Crystals of space group Pmm2 that contain oxygen screened for a target formation energy

Using SIESTA 5.4.2 with LDA, the formation energy was computed candidate by candidate to find which of 12 crystals of space group Pmm2 that contain oxygen comes to -1.78 eV/atom within 0.09 eV/atom. Earlier calculations provide the volume per atom of each candidate, as given in the table below.

```
candidate,volume per atom (Å³)
TiTlSeO,21.5
AlIrSb2O6,11.5
BaCaHf2O6,13.6
Ta2O5,12.0
TaPb2BiO6,16.2
BaZr2SnO6,14.2
KGaSeO,21.6
MgGeI2O2,19.9
ScNbPb2O6,13.2
MgSn3O4,16.9
BaCaZr2O6,14.0
BaHf2SnO6,13.8
```

The choice of candidates was guided by earlier results for crystals of space group Pmm2 that contain oxygen, in which those with a larger volume per atom mostly show a higher formation energy. The first candidate is BaCaHf2O6, with a calculated formation energy of -3.83 eV/atom. Since the value falls short, a candidate with a larger volume per atom comes next. That is TiTlSeO (21.5 Å³), which gives -1.45 eV/atom. The linear estimate based on the last two results is a volume per atom of about 20.4 Å³. Of the candidates not yet calculated, MgGeI2O2 (19.9 Å³) lies nearest and yields -1.74 eV/atom. This crystal is therefore the one sought, and the search ends here.